Control of the mean nearest-neighbour distance of NaZnSb (P4/nmm) by thickness of a film with (100) faces

PET-MAD-S 1.6 calculations with UPET locate the thickness of a film with (100) faces giving NaZnSb (P4/nmm) a mean nearest-neighbour distance of 2.7710 Å (tolerance 0.0030 Å). The accessible settings are restricted to 4.4, 6.6, 8.8 and 11 Å.

Starting at 6.6 Å gives 2.8103 Å.

A second point is needed, as the value is too high and its trend unknown. At 4.4 Å, it is 2.7710 Å. This is within tolerance of the target, and no further runs are needed.